At which pressure does the lattice parameter a of Al6CuPt2 (P-3m1) come to 4.1310 Å, within 0.0040 Å? We answered this with MACE-MPA-0 calculations in MACE. Only 0, 2, 4 and 6 GPa are available as settings for the runs.

The first run, at 0 GPa, gives 4.1581 Å. It is known that pressure usually shortens the lattice parameters. The result so far was too high, so the next setting was 2 GPa. This gave 4.1320 Å. This meets the target within the tolerance. The search required two runs.